## The longitudinal speed of sound of crystals that contain cobalt and selection of a candidate with the target value

Among 13 crystals that contain cobalt, the one with a longitudinal speed of sound of 5.725 km/s, within 0.050 km/s, was sought. The longitudinal speed of sound was calculated for one candidate at a time at the MACE-MPA-0 level with MACE.

Below, the mean nearest-neighbour distance known from earlier calculations is tabulated for each of the candidates.

```json
[
  {"candidate": "Sc2GaCo", "structure": "P4/mmm", "mean nearest-neighbour distance (Å)": 2.770},
  {"candidate": "Co3PdSi3Ge", "structure": "Pm", "mean nearest-neighbour distance (Å)": 2.305},
  {"candidate": "Ta2NbCo12W", "structure": "I4/mmm", "mean nearest-neighbour distance (Å)": 2.553},
  {"candidate": "TiCoMo", "structure": "Ima2", "mean nearest-neighbour distance (Å)": 2.479},
  {"candidate": "Fe2Co3Ni2Pd", "structure": "Pmm2", "mean nearest-neighbour distance (Å)": 2.518},
  {"candidate": "Sc2InCo", "structure": "P4/mmm", "mean nearest-neighbour distance (Å)": 2.828},
  {"candidate": "Co3Bi2Te2", "structure": "C2/m", "mean nearest-neighbour distance (Å)": 2.527},
  {"candidate": "Co2Ni2Rh", "structure": "Immm", "mean nearest-neighbour distance (Å)": 2.466},
  {"candidate": "Co2PtRuSi8", "structure": "P2/m", "mean nearest-neighbour distance (Å)": 2.335},
  {"candidate": "CoPt2Rh", "structure": "C2/m", "mean nearest-neighbour distance (Å)": 2.697},
  {"candidate": "CoNiS2", "structure": "P-3m1", "mean nearest-neighbour distance (Å)": 2.337},
  {"candidate": "FeCo2Pd3", "structure": "Pmm2", "mean nearest-neighbour distance (Å)": 2.584},
  {"candidate": "Co2P", "structure": "antifluorite", "mean nearest-neighbour distance (Å)": 2.228}
]
```

The choice of the next candidate was based on earlier results for crystals that contain cobalt, according to which a larger mean nearest-neighbour distance is mostly accompanied by a lower longitudinal speed of sound.

The first candidate was FeCo2Pd3, for which a longitudinal speed of sound of 5.136 km/s was obtained.

A crystal with a smaller mean nearest-neighbour distance was required, since the result was too low. For TiCoMo, with 2.479 Å, the calculation yielded 5.735 km/s.

Agreement within the tolerance was thereby obtained, and the search among the crystals was ended after two runs.